The task is to find the biaxial strain in the (0001) plane at which the in-plane stress of KCaCO3F (P-6m2) reaches 1.069 GPa, within 0.200 GPa. We answer this with PBE calculations in VASP. Runs can only be done at the following settings: -2, -1, +1 and +2 %.

Starting at -1 %, we obtain -1.185 GPa.
It helps to remember that more stretching needs more tensile stress. Our value is too low, so +2 % is the next setting on the right side, and it gives 1.994 GPa.
Fitting a straight line to the last two points gives about +1.1 %. The closest setting we can use is +1 %, with a result of 1.054 GPa.
This is within the tolerance of the target, so the search stops here.